For PbSb2O6 (P-31m), the aim is to find the pressure at which the band gap comes to 2.881 eV within 0.010 eV. Calculations with HSE06, carried out in VASP, settle the matter. Before these calculations were made, the structures had been relaxed with a different method, PBEsol. It should be kept in mind that the available settings are restricted to 0, 3, 6 and 12 GPa, and no calculation can be performed between or beyond them.

The first run, at 0 GPa, gives 3.142 eV. The search began at an end of the available settings, where the result proved too high. With every remaining option on the opposite side, the natural next step was 3 GPa, and it produced 3.066 eV.

A linear estimate from the last two results places the target at about 10.3 GPa, so the next run is made at 12 GPa, the closest setting available, and gives 2.883 eV. This lies within the tolerance, and the search ends here.

The runs described above are collected in the following table in the order in which they were carried out.

| pressure (GPa) | band gap (eV) |
|---|---|
| 0 | 3.142 |
| 3 | 3.066 |
| 12 | 2.883 |